The search described here concerns the number of layers at which the minimum direct gap of GeO (P4/nmm) attains 2.25 eV, allowing a deviation of 0.04 eV. It relies on calculations with rev-vdW-DF2, run in VASP 6.6.1. Only the settings 1, 2, 3 and 5 layers are accessible to calculation.

At 5 layers, the first run produces a value of 1.36 eV. At the limit of the range the value obtained was lower than required. The search therefore moves inward to 3 layers, for which the calculation gives 1.43 eV. The last run approached the target but did not reach it. Continuing in the same direction, a calculation at 1 layer returns 2.23 eV. The result is therefore close enough to the target of 2.25 eV, and the search ends after three runs.